Our goal here: a lattice parameter c of 13.728 Å for Nb2AlC (P6_3/mmc), within 0.009 Å, by choosing the right pressure. All runs are done with PBEsol in the unnamed plane-wave code. Calculations are limited to this set: 0, 2, 4 and 6 GPa.

The first run, at 0 GPa, gives 13.843 Å. We know that pressure usually shortens the lattice parameters. With the current value too high, that points towards 4 GPa, and the run there gives 13.750 Å. We moved in the right direction but are not there yet. The next run, further on at 6 GPa, gives 13.707 Å. The search ends without a match. The results for 4 GPa and 6 GPa, which sit next to each other, bracket the target of 13.728 Å, yet both miss it by more than the tolerance. 6 GPa is closer, at 13.707 Å, and a linear estimate puts the target at about 5.0 GPa.